Looking for a density of 5.180 g/cm³ within 0.100 g/cm³ among 10 crystals of space group Pm that contain sulfur, calculating one candidate at a time with PET-OMAD-S in UPET 0.3.1. We already have the mean atomic mass for all candidates, listed here:

```json
[
  {"candidate": "Sn6Te2Se3S", "mean atomic mass (u)": 103},
  {"candidate": "Zn2Pb6Se5S3", "mean atomic mass (u)": 117},
  {"candidate": "Zn2Hg2Te3S", "mean atomic mass (u)": 118},
  {"candidate": "Mg3Cd5Hg2Se8S2", "mean atomic mass (u)": 87},
  {"candidate": "Ge2TeS", "mean atomic mass (u)": 76},
  {"candidate": "KAuH2S2", "mean atomic mass (u)": 50},
  {"candidate": "Ge3SnS4", "mean atomic mass (u)": 58},
  {"candidate": "RbAuH2S2", "mean atomic mass (u)": 58},
  {"candidate": "Cd2Pb2TeSe2S", "mean atomic mass (u)": 120},
  {"candidate": "Cd3HgTe3S", "mean atomic mass (u)": 119}
]
```

Earlier results for crystals of space group Pm that contain sulfur show that those with a higher mean atomic mass mostly have a higher density, which helps pick the next candidate.

We started with Mg3Cd5Hg2Se8S2. Its density comes out at 5.340 g/cm³. Since the value exceeds the target, the next candidate is Ge2TeS, whose mean atomic mass is lower at 76 u. Its result is 5.217 g/cm³. That matches 5.180 g/cm³ within the tolerance, so this is our crystal.